Finding the biaxial strain in its plane that gives Sn5SeS9 (single layer) a target minimum direct gap

At which biaxial strain in its plane does the minimum direct gap of Sn5SeS9 (single layer) come to 1.354 eV, within 0.006 eV? To answer this, PBE calculations are run in GPAW 26.7.0 with local orbitals at several settings. The crystal structures used here were relaxed beforehand with PBEsol. The set of settings for which runs can be carried out is fixed to 0, +1, +2 and +3 %.

The first run, at 0 %, gives 1.236 eV. With the first run at the edge of the available settings already too low, the search can only continue in one direction. It proceeds to +2 %, where the result is 1.317 eV. A linear estimate from the last two results places the target near +2.9 %. The next run is therefore at +3 %, the closest setting available, and it gives 1.352 eV. This value matches 1.354 eV within the tolerance, which ends the search.